Volume per atom of AlPt (CsCl type) as a function of biaxial strain in the (001) plane

Calculations with MEAM in LAMMPS 22 Jul 2025 were used to find the biaxial strain in the (001) plane that brings the volume per atom of AlPt (CsCl type) to 14.104 Å³ within 0.010 Å³. Calculations are available only at -1.5, -0.75, 0, +0.75 and +1.5 %.

The first run, at 0 %, gives 14.027 Å³. It is known that stretching a crystal usually gives it more volume. As the value so far is too low, the next run used +0.75 % and yielded 14.077 Å³.

A linear estimate based on the last two runs gives about +1.15 %. Of the available settings, +1.5 % is closest. It yields 14.126 Å³. Neither +0.75 % nor +1.5 %, which are neighbouring settings, gives a result within the tolerance of the target, although the target of 14.104 Å³ lies between their results. The closer of the two is +1.5 %, at 14.126 Å³. The target would be reached at about +1.16 % on a straight line between them.